## Screening crystals of space group P-6m2 for a target Young's modulus

This search covers 12 crystals of space group P-6m2. We seek a Young's modulus of 290.62 GPa within 20.00 GPa. Each candidate is calculated in turn with PET-MAD-S 1.6 in UPET.

Known values of mean nearest-neighbour distance from earlier calculations:

\begin{tabular}{lr}
\hline
candidate & mean nearest-neighbour distance (Å) \\
\hline
Ge2Pb & 2.57 \\
HfTi5N6 & 2.14 \\
ZnCdSi & 2.59 \\
LiScSeS & 2.54 \\
AlW6SiC4 & 2.23 \\
ZrTi7S8 & 2.49 \\
LiY6In & 3.39 \\
Ta2VN3 & 2.17 \\
HfWN2 & 2.19 \\
Ga2CuGeN4 & 1.90 \\
Rh9Mo & 2.68 \\
Mg2Cu2AsP & 2.49 \\
\hline
\end{tabular}

The choice follows a trend from earlier results for crystals of space group P-6m2: where the mean nearest-neighbour distance is larger, the Young's modulus is mostly lower.

First, LiY6In: the Young's modulus is 48.57 GPa.

Below the target, the search moves to a smaller mean nearest-neighbour distance and takes Rh9Mo (2.68 Å). This gives 279.88 GPa.

This crystal is the one sought, and the search stops.